The aim is to find, among 14 crystals of space group P2_1/m, a crystal with a mean nearest-neighbour distance of 2.412 Å within 0.050 Å. Candidates are calculated one after another with r2SCAN+D3(BJ) in VASP.

Already available for all candidates is the mean atomic mass, shown in the table.

```
candidate  mean atomic mass (u)
InB3P2N2                     30
PtWTe4                      148
SbAsO4                       43
ScHO2                        19
BiSbTe3                     143
TiTeSe                       85
MgSnO2                       44
HfTeS                       113
TiSe3                        71
ZrTe3                       119
AgCNO                        37
SnTeSe                      108
P4S5                         32
ZnSCl                        44
```

The choice here is guided by earlier results for crystals of space group P2_1/m: a higher mean atomic mass mostly comes with a larger mean nearest-neighbour distance.

1. First in line is SbAsO4, with a calculated value of 1.745 Å.
2. The value falls short of the target, so the next choice is SnTeSe, whose mean atomic mass is higher at 108 u. Its result is 2.798 Å.
3. A linear estimate based on the last two results points to a mean atomic mass of about 84 u, and TiTeSe, the nearest remaining candidate at 85 u, yields 2.613 Å.
4. Next comes TiSe3, whose mean atomic mass of 71 u is closest to the linear estimate of 60 u. Its result is 2.452 Å.

This meets the target: TiSe3 gives 2.452 Å.